The goal was to identify which of 12 films that contain lead has an ionisation energy of 5.631 eV to within 0.080 eV. For this purpose, the ionisation energy was calculated with LDA in Quantum ESPRESSO 7.5, one candidate after another.

Values of the band gap for all candidates are available from earlier calculations and are listed below.

```
candidate        crystal structure    film  band gap (eV)
Pb5SeS4(110)                I4/mmm  11.8 Å          0.884
PbSe(110)                rock salt   4.4 Å          1.414
Pb2SeS(010)                   C2/m   8.4 Å          1.029
ZrPbS3(010)                   Pnma   5.6 Å          1.444
CsPbBr3(010)                  Pnma   6.7 Å          3.261
WPbO4(001)                  I4_1/a   5.8 Å          2.534
SnPb2TeSe2(110)             I4/mmm   9.2 Å          0.211
Pb2TeSe(11-20)                R-3m   8.8 Å          0.800
SnPb4Se5(100)               I4/mmm   8.5 Å          0.667
PbClF(100)                  P4/nmm   4.0 Å          3.648
PbF2(111)                 fluorite  17.0 Å          4.054
PbS(001)                 rock salt   8.8 Å          0.801
```

The choice of candidates was guided by earlier results for films that contain lead, in which a larger band gap mostly goes together with a higher ionisation energy.

The initial calculation, for PbF2(111), gives 6.670 eV. The value exceeds the target, and we therefore selected WPbO4(001), whose band gap of 2.534 eV is smaller. Its calculation gives 6.280 eV. This is above the target, so we turned to a crystal with a smaller band gap, namely ZrPbS3(010) (1.444 eV), which gives 5.662 eV. ZrPbS3(010) meets the target with 5.662 eV, after three runs in total.